Among 10 crystals that contain carbon, one with a mean nearest-neighbour distance of 2.1766 Å to within 0.0300 Å is sought. Each candidate in turn is calculated with PBEsol in the unnamed code. The search can draw on the mean atomic mass of each candidate, already known and given in the table below.

```
candidate	structure	mean atomic mass (u)
TiMo2SiC4	P3m1	39.5
Si9GeC4	Cm	26.7
GeCO4	P2	24.8
WMoC	P3m1	97.3
TaNb2WC4	P4/mmm	74.8
TaAlMoC	P6_3mc	79.0
Ti5C2N3	R-3m	30.5
Hf3W3C5	Cm	104.3
HgCN2	R-3m	60.2
ZrCrCN	P4/mmm	42.3
```

The choice of candidates rests on earlier results for crystals that contain carbon: in these, a higher mean atomic mass usually comes with a larger mean nearest-neighbour distance. First, Si9GeC4 is calculated. Its mean nearest-neighbour distance comes out as 1.9499 Å. To raise the value, a crystal with a higher mean atomic mass is needed. ZrCrCN, with 42.3 u, gives 2.1811 Å. The result agrees with 2.1766 Å within the tolerance, which identifies this crystal as the one sought.